Calculations with PBE in the unnamed plane-wave code are used, one candidate at a time, to find which of 9 crystals that contain aluminium has a density of 2.82 g/cm³ to within 0.10 g/cm³. The following table gives the known mean atomic mass of every candidate.

<table>
<tr><th>candidate</th><th>mean atomic mass (u)</th></tr>
<tr><td>Al3C (I4/mmm)</td><td>23.2</td></tr>
<tr><td>HfAlB4 (P6/mmm)</td><td>41.5</td></tr>
<tr><td>AlN (I4/mcm)</td><td>20.5</td></tr>
<tr><td>AlFe3B (Pm-3m)</td><td>41.1</td></tr>
<tr><td>AlAs4 (P4/mnc)</td><td>65.3</td></tr>
<tr><td>VAl3F (Immm)</td><td>30.2</td></tr>
<tr><td>GaAl3As4 (P-4m2)</td><td>56.3</td></tr>
<tr><td>AlSbSe4 (F-43m)</td><td>77.4</td></tr>
<tr><td>Sc2AlP3 (P4mm)</td><td>35.0</td></tr>
</table>

For crystals that contain aluminium, earlier results indicate that a higher mean atomic mass usually comes with a higher density. The search uses this as a guide. A first calculation for VAl3F yields 3.27 g/cm³. Since the value is too high, a crystal with a lower mean atomic mass is chosen next. This is Al3C, with 23.2 u, and it gives 2.86 g/cm³. The tolerance is satisfied, which identifies this crystal as the one the search was looking for.